**Matching a target density across crystals that contain hafnium**

Which of 17 crystals that contain hafnium has a density of 16.765 g/cm³, within 0.300 g/cm³? We calculate the density one candidate at a time with LDA in VASP 6.6.1. The following table gives the mean atomic mass, known in advance, for each candidate.

\begin{tabular}{lrr}
\hline
candidate & structure & mean atomic mass (u) \\
\hline
Sr2HfTiO6 & I4/m & 49.76 \\
Sr2HfRuO6 & P4/mcc & 55.08 \\
HfZn3 & Cu3Au type & 93.66 \\
HfNbC2 & R-3m & 73.85 \\
Hf2Ti2CN & P2 & 79.79 \\
HfTi3O8 & P2/m & 37.51 \\
Hf2NbVO8 & Cmm2 & 52.40 \\
ZrHf3Se8 & C2/m & 104.87 \\
HfAu & CsCl type & 187.73 \\
HfTiH4 & P4/mmm & 38.40 \\
Hf3VO8 & Pmm2 & 59.53 \\
HfTiCN & P-6m2 & 63.09 \\
BaHf2PbO6 & Amm2 & 79.75 \\
LaHfPt2 & Amm2 & 176.89 \\
Hf3Si3N8 & P-6 & 52.27 \\
BaCaHf2O6 & Amm2 & 63.04 \\
BaHfAl2O6 & R32 & 46.58 \\
\hline
\end{tabular}

For crystals that contain hafnium, earlier results link a higher mean atomic mass to a higher density in most cases, and we pick candidates accordingly.

First comes HfTi3O8, with a result of 5.879 g/cm³.

The value falls short, and HfAu (mean atomic mass 187.73 u, which is higher) comes next, giving 16.894 g/cm³.

So this crystal is the one we look for, found after two runs.